GaAlN2 (R-3m): the share of Ga replaced by Ge for a given lattice parameter c

Wanted is the share of Ga replaced by Ge at which the lattice parameter c of GaAlN2 (R-3m) comes to 14.4638 Å, give or take 0.0020 Å. The answer comes from calculations with PET-OMat-S in UPET. Results can be obtained at 0, 6.25, 12.5 and 25 % only.

The search starts at 25 %. The result is 14.5799 Å.
The first run used a setting at one end of the range. Its value was too high. Only settings on one side remain. The next run uses 12.5 %. It gives 14.4811 Å.
The result is still short of the target, though it moved the right way. The next run, at 0 %, gives 14.4592 Å.
The runs at 0 % and 12.5 % bracket the target. The next run is at 6.25 %, which lies between the two. It gives 14.4636 Å.
This is within the tolerance of the target. The search ends with four runs in total.